The question here is which of 10 crystals of space group Fm-3m reaches a density of 6.9 g/cm³, give or take 0.2 g/cm³. We calculated the density one candidate at a time, using PBE+D3(BJ) in VASP.

The table below lists the mean atomic mass of each candidate, which we already know.

```json
[
  {"candidate": "Cs2NaGaF6", "mean atomic mass (u)": 47},
  {"candidate": "AuSn3", "mean atomic mass (u)": 138},
  {"candidate": "CsRbCd2Br6", "mean atomic mass (u)": 92},
  {"candidate": "Ga3Au", "mean atomic mass (u)": 102},
  {"candidate": "K2LuAgCl6", "mean atomic mass (u)": 57},
  {"candidate": "Cs2NaAlCl6", "mean atomic mass (u)": 53},
  {"candidate": "Al3Au", "mean atomic mass (u)": 69},
  {"candidate": "Cs2GaTlF6", "mean atomic mass (u)": 65},
  {"candidate": "Cs2CdHgBr6", "mean atomic mass (u)": 106},
  {"candidate": "BiF3", "mean atomic mass (u)": 66}
]
```

Among crystals of space group Fm-3m, earlier results show that a higher density is mostly found where the mean atomic mass is higher. This guided our choice. The first candidate is Ga3Au, and its density comes out as 9.5 g/cm³. This is too high, so next we tried a crystal with a lower mean atomic mass: Al3Au, whose mean atomic mass is 69 u. It gives 7.0 g/cm³. So this is the crystal we were looking for.